### Dependence of the mean nearest-neighbour distance of GaAlSb2 (C2/m) on biaxial strain in the (001) plane

Sought: the biaxial strain in the (001) plane that gives GaAlSb2 (C2/m) a mean nearest-neighbour distance of 2.842 Å ± 0.002 Å. Method: PBE. Program: VASP 6.6.1. Calculations are available only at -2, -1, 0, +1 and +2 %.

Run 1: +2 %, result 2.879 Å.

It is known that stretching a crystal usually moves its atoms apart. As the value so far is too high, the search continued with 0 %. The result was 2.847 Å.

The value moved toward the target without reaching it, so the setting is taken further, to -2 %. Result: 2.823 Å.

The target lies between the results at -2 % and 0 %, so the next run is at -1 %, between the two. It gives 2.835 Å.

No available setting reaches 2.842 Å within the tolerance. The two results that enclose it come from the neighbouring settings -1 % and 0 %. 0 % is the closer one, with 2.847 Å. Linear interpolation places the target at about -0.4 %.

All runs described above are listed below in the order in which they were carried out.

| strain (%) | mean nearest-neighbour distance (Å) |
|---|---|
| 2 | 2.879 |
| 0 | 2.847 |
| -2 | 2.823 |
| -1 | 2.835 |